A volume per atom of 9.0 Å³, within 0.2 Å³, is sought among 9 crystals that contain oxygen. The volume per atom of each candidate is obtained separately from a PBEsol+D4 calculation in VASP 6.6.1. What is known beforehand is the mean atomic mass of each candidate, as given below.

```
candidate                  mean atomic mass (u)
NiO (rock salt)                            37.3
CoO (R-3m)                                 37.5
HfO2 (P2_1/c)                              70.2
BaTiO3 (cubic perovskite)                  46.6
CuO (C2/c)                                 39.8
Eu2O3 (P-3m1)                              70.4
SnO2 (Pa-3)                                50.2
SnO2 (fluorite)                            50.2
BaTiO3 (Amm2)                              46.6
```

Earlier results for crystals that contain oxygen show that those with a higher mean atomic mass mostly have a larger volume per atom, and this guides the choice of candidates. The search opens with Eu2O3, for which the result is 13.8 Å³. The value is too high, which points to a lower mean atomic mass. The next choice, NiO at 37.3 u, yields 8.6 Å³. A linear estimate through the previous two points places the target at a mean atomic mass near 39.8 u. Of the untried candidates, CuO with 39.8 u lies closest and comes out at 10.5 Å³. By a linear estimate from the last two results, the target corresponds to a mean atomic mass near 37.8 u. The closest remaining candidate is CoO (37.5 u), which yields 8.9 Å³. This meets the target of 9.0 Å³ within the tolerance, so this crystal is the match, after four runs.